Question: at which strain along [111] under uniaxial stress does the minimum direct gap of ZnAl2O4 (spinel) reach 3.785 eV, within 0.009 eV? Calculations with PBEsol in VASP are used to answer it. Only the following settings can be checked: 0, +0.75, +1.5 and +2.25 %.

Starting at 0 % yields 3.967 eV. Too high at the extreme setting means every candidate left lies on one side of it. The next run uses +0.75 % and returns 3.910 eV. Drawing a straight line through the last two results puts the target near +2.39 %. At +2.25 %, the nearest setting available, the result is 3.780 eV. That is within tolerance of the target, so the search stops here.